# Finding the shear strain between [0001] and [1-100] at which SiC (P6_3mc) reaches a target band gap

Goal: find the shear strain between [0001] and [1-100] that gives SiC (P6_3mc) a band gap of 2.875 eV, to within 0.010 eV. Method: HSE06 in the unnamed plane-wave code. Only 0, +1.5, +3 and +4.5 % can be used as settings.

The search begins at 0 %, where the value is 3.146 eV. The first run used the setting at one end of the range, and its value came out too high. Only settings on one side remain, so +3 % is next. It gives 2.992 eV. The last two runs define a straight line. It meets the target at roughly +5.3 %. At +4.5 %, the nearest setting, we get 2.877 eV. The result lies within the tolerance, so the search is over.